Which of 11 crystals that contain lead has a density of states near the Fermi level of 0.084 states/eV per atom, within 0.020 states/eV per atom? We calculate the density of states near the Fermi level one candidate at a time with PBEsol in VASP. Before these calculations, all structures were relaxed with a different method, r2SCAN.

The table below lists the mean atomic mass of each candidate, which is already known:

| candidate | structure | mean atomic mass (u) |
|---|---|---|
| CdPbTe2 | R-3m | 143.70 |
| PdPb2 | I4/mcm | 173.61 |
| Zn3Ag3Pb2 | Pmm2 | 116.77 |
| Sr2NbPbO6 | P4/mmm | 57.13 |
| HgRhPb4 | I422 | 188.72 |
| Si3Ge2PbC2 | Cmm2 | 57.59 |
| GeSn2Pb3 | P3m1 | 155.27 |
| Si3Sn2Pb3 | Pm | 117.91 |
| Sr2NbPbO6 | P4mm | 57.13 |
| Sr2NbPbO6 | I4/m | 57.13 |
| GeSnPb6 | P-42m | 179.32 |

Earlier results for crystals that contain lead show that those with a higher mean atomic mass mostly have a higher density of states near the Fermi level. This guides the choice of candidates.

We begin with CdPbTe2, which gives 0.114 states/eV per atom.

Since the value is above the target, we turn to Si3Sn2Pb3, with a lower mean atomic mass of 117.91 u. It returns 0.304 states/eV per atom.

Contrary to the rule of thumb, the result for Si3Sn2Pb3 is further from the target. So the mean atomic mass does not fully determine the outcome. The search goes on. To bring the value down, the next candidate has a lower mean atomic mass. This is Sr2NbPbO6 (P4/mmm) at 57.13 u, giving 0.085 states/eV per atom.

This crystal falls within the tolerance and is therefore the match. The search took three runs.